The question here is at which pressure the minimum direct gap of AlS (P6_3/mmc) reaches 2.10 eV, within 0.01 eV. We answer it with LDA calculations in FLEUR MaX-R8.1. The structures used here come from an earlier relaxation with HSE06+D3. The available settings are limited to 0, 1.5, 3 and 6 GPa.

We start at 1.5 GPa and get 2.23 eV. That is too high, and a single run doesn't tell us which way to go, so a second run is made at 0 GPa. It gives 2.32 eV.

From a straight line through the previous two runs, the estimate is about 3.7 GPa. The next run is at 3 GPa, as near to it as we can get, giving 2.17 eV. The step was in the right direction, so we keep going and run at 6 GPa. The result is 2.10 eV. This is close enough to the target, and no further runs are needed.

All the runs from this section are collected in the following table, in the order in which they were done.

| pressure (GPa) | minimum direct gap (eV) |
|---|---|
| 1.5 | 2.23 |
| 0 | 2.32 |
| 3 | 2.17 |
| 6 | 2.10 |